We seek the thickness of a hydrogen-capped film with (110) faces at which SiC (zinc blende) has an ionisation energy of 5.102 eV, within 0.009 eV. The answer comes from PBE calculations in Quantum ESPRESSO 7.5. Only the settings 4.6, 9.3, 13.9 and 18.6 Å are available for runs.

The first run, at 18.6 Å, gives 5.067 eV.
The search started from an extreme setting. That run gave a value that was too low. All remaining settings therefore lie on one side. The next choice was 13.9 Å, which gave 5.076 eV.
The value moved the right way but has not reached the target. We continue to 9.3 Å. It yields 5.105 eV.
This meets the target of 5.102 eV within the tolerance. The search ends after three runs.